Which of these 14 crystals that contain chromium has a formation energy of -2.00 eV/atom, within 0.08 eV/atom? We calculate the formation energy one candidate at a time, using PBE in CP2K. Earlier runs already give the mean nearest-neighbour distance for all candidates. See the table.

```
candidate   structure  mean nearest-neighbour distance (Å)
CrW4             R-3m                                 2.69
K3CrAgSeO8       P3m1                                 1.96
Sr2CrAgO4      P4/mmm                                 2.23
CrW2B2C          Amm2                                 2.05
CrWMo2N4        P-3m1                                 2.14
HfCr3N4         Pm-3m                                 2.15
Na2CrInO4        C2/m                                 2.16
TaCrWC           P3m1                                 2.28
Cr3Mo3Sn2         R32                                 2.55
CrWP4              Cm                                 2.26
NaCrP2S7           C2                                 2.17
K3LiCr2O8       P-3m1                                 1.94
Cr2CdSe4       spinel                                 2.58
TaCrWC          P-6m2                                 2.29
```

Earlier results for crystals that contain chromium show that a larger mean nearest-neighbour distance mostly goes with a higher formation energy. This guides the choice. Run 1 is HfCr3N4. The formation energy comes out at -0.90 eV/atom. Too high. We choose K3CrAgSeO8, with a smaller mean nearest-neighbour distance of 1.96 Å. It gives -1.42 eV/atom. The result is above target. We move to a smaller mean nearest-neighbour distance and pick K3LiCr2O8 (1.94 Å). Result: -2.01 eV/atom. That matches the target of -2.00 eV/atom. This is the crystal sought.